My aim was a crystal with a minimum direct gap of 3.879 eV, within 0.060 eV, chosen from 9 crystals that contain nitrogen. I calculated each candidate's minimum direct gap in turn with PBE0 in VASP. All structures were first relaxed with PBEsol, and the calculations start from those.

The table gives the mean atomic mass of each candidate, which I knew beforehand:

| candidate | mean atomic mass (u) |
|---|---|
| YScGaN3 (P3m1) | 40.93 |
| ScGaN2 (P3m1) | 35.67 |
| Li2SnN2 (P-3m1) | 32.12 |
| GaN (wurtzite) | 41.87 |
| Al2Ga4As5N (P3m1) | 60.12 |
| RbTiCuN2 (P-4m2) | 44.98 |
| YAl2InN4 (C2/m) | 39.21 |
| YScInN3 (P3m1) | 48.45 |
| Y2AsN (P3m1) | 66.69 |

Earlier results offer a useful hint for crystals that contain nitrogen. Those with a higher mean atomic mass mostly have a smaller minimum direct gap, so I chose with that in mind. I began with Al2Ga4As5N and got 0.634 eV. Falling short of the target, I turned to a crystal with a lower mean atomic mass, Li2SnN2 at 32.12 u. It gives 4.167 eV. A linear estimate points to a mean atomic mass of roughly 34.40 u. Among the remaining crystals, ScGaN2 is closest at 35.67 u, and its result is 4.227 eV. That step with ScGaN2 took me further from the target, which shows that the mean atomic mass is not everything. The search goes on. Since the value is too high, I chose YAl2InN4, with a mean atomic mass of 39.21 u, which is higher. The result is 3.852 eV. This is the crystal I was looking for, and the search ends after four runs.